I sought the pressure at which the Fermi velocity of HgO (rock salt) comes to 3.29 ×10⁵ m/s with a tolerance of 0.02 ×10⁵ m/s, running MS1 calculations in VASP 6.6.1 at several settings. The available data are limited to the settings 0, 4, 8, 12 and 16 GPa.

A first calculation at 12 GPa yields 3.37 ×10⁵ m/s. That is too high, but from one point alone I cannot tell which direction lowers it. I therefore tried 8 GPa and obtained 3.30 ×10⁵ m/s. This lies within the tolerance of the target, so I end the search here, after two runs.